For Al2Co (P-3m1), I searched for the pressure that gives a maximum atomic spin moment of 0.45 μB within 0.01 μB, using PBEsol in GPAW. There are no runs outside 0, 2, 4 and 8 GPa, so intermediate settings cannot be checked.

Starting at 2 GPa gives 0.43 μB. That is too low, and one run does not show which direction helps, so I ran 0 GPa as well: 0.45 μB. That is within the tolerance of the target, so the search stops here after two runs.